Problem: which of 10 point defects in crystals that contain calcium has a substitution energy of 3.445 eV, within 0.200 eV? The substitution energy is calculated for one candidate at a time with PET-OMat-S+D3(BJ) in UPET. The change in volume per atom of each candidate is known from earlier calculations and is listed in the table below.

| candidate | crystal structure | defect | change in volume (%) |
|---|---|---|---|
| K2CaC2O6 | R-3m | Ba-doped, cell of 44 atoms | -0.6 |
| CaCl2 | Pnnm | Te-doped, cell of 24 atoms | 2.5 |
| CaLi3MnN3 | R-3 | Cu-doped, cell of 32 atoms | 0.0 |
| CaF2 | fluorite | Pb-doped, cell of 48 atoms | 1.8 |
| CaLiSb | P4/nmm | Se-doped, +1% biaxial strain in the (001) plane, cell of 24 atoms | -0.5 |
| CaZn2As2 | P-3m1 | Sb-doped, cell of 30 atoms | 3.5 |
| CaAl2O4 | P2_1/m | Sn-doped, cell of 28 atoms | 5.3 |
| Na3CaYSe4 | P-43m | Pb-doped, cell of 36 atoms | 2.9 |
| BaCa2AsP | P4mm | Te-doped, cell of 30 atoms | 2.5 |
| CaLu2S4 | spinel | In-doped, cell of 28 atoms | -0.9 |

Here we rely on earlier results for point defects in crystals that contain calcium, in which a larger change in volume per atom mostly goes together with a higher substitution energy.

Starting with Pb-doped CaF2, the calculation gives a substitution energy of 4.990 eV. To bring the result down, the search picks a crystal with a smaller change in volume per atom: Cu-doped CaLi3MnN3 (0.0 %). It gives 3.565 eV. Since this crystal meets the target, the search is complete after two runs.